**A search of crystals of three elements for a given mean nearest-neighbour distance**

We look for a mean nearest-neighbour distance of 2.4423 Å, within 0.0400 Å, among 10 crystals of three elements. Each candidate gets its own PET-OMAD-S calculation in UPET.

For guidance, here is the known mean atomic mass of each candidate:

```
candidate  structure  mean atomic mass (u)
AlIn2As3       P-3m1                  80.2
LiBi6Se8         R-3                 126.2
GaInSb2         C2/m                 107.0
MgSiO3           R-3                  20.1
W3MoO12         Amm2                  52.5
InCuTe2          R3m                 108.4
NaBiS2          Cmmm                  74.0
Nb3CN2          Immm                  53.1
TaNbO5          Cmmm                  50.6
Al2InNi3       P-3m1                  57.5
```

We rely on a trend seen in crystals of three elements. There, the mean nearest-neighbour distance is mostly larger when the mean atomic mass is higher. The trend applies only to crystals of three elements. The first candidate is Nb3CN2. Its mean nearest-neighbour distance comes out at 2.1583 Å. Too low. Next comes NaBiS2, whose mean atomic mass is higher at 74.0 u. Its result is 2.8014 Å. The last two results, joined by a straight line, suggest a mean atomic mass of about 62.3 u. Next is Al2InNi3, whose mean atomic mass of 57.5 u comes nearest. It gives 2.4618 Å. This crystal meets the target. No further candidates are needed.